Task: among 10 crystals of three elements, find one whose effective electron mass is 0.33 mₑ, within 0.02 mₑ. The effective electron mass comes from WC calculations in SIESTA, done one at a time. The structures were relaxed with a different method, r2SCAN, before these calculations.

For each candidate, the minimum direct gap is already known from previous calculations. The table lists these values.

| candidate | minimum direct gap (eV) |
|---|---|
| Mg4TeSe3 (P3m1) | 1.68 |
| Na3ScF6 (Fm-3m) | 5.87 |
| Ga5As3P2 (Imm2) | 1.00 |
| Ga3InN4 (Cm) | 1.04 |
| WSnO5 (Cm) | 2.03 |
| HfPbO3 (Amm2) | 2.76 |
| HfSiC2 (P3m1) | 1.15 |
| Na3AlF6 (Fm-3m) | 6.23 |
| PbZrO3 (Amm2) | 2.81 |
| Zn4TeSe3 (P3m1) | 0.58 |

Earlier results for crystals of three elements show that those with a larger minimum direct gap mostly have a larger effective electron mass. This guides the choice of the next candidate.

For a start, Zn4TeSe3 is taken. Its effective electron mass is 0.09 mₑ. The result is below the target. A crystal with a larger minimum direct gap is next, Mg4TeSe3 at 1.68 eV, and it gives 0.19 mₑ. A straight line through the last two results reaches the target at a minimum direct gap near 3.22 eV. Next is PbZrO3, closest at 2.81 eV, which gives 0.34 mₑ. That settles it: this is the crystal that was looked for.